For WC (WC type), the strain along [0001] under uniaxial stress is to be found at which the volume per atom comes to 10.252 Å³, with a tolerance of 0.020 Å³. The runs are done with PBEsol in VASP 6.6.1. Runs may be carried out at -2.4, -1.2, 0, +1.2 and +2.4 %, and at no other settings.

A first run at 0 % gives 10.318 Å³. It is known that stretching a crystal usually gives it more volume. With the current value too high, the search was therefore moved to −2.4 %, which gave 10.168 Å³.

About −1.1 % is obtained as a linear estimate from the last two runs. −1.2 % is the nearest setting available, and 10.241 Å³ is found there. The result lies close enough to the target, and no further runs are needed. In total, three runs were made.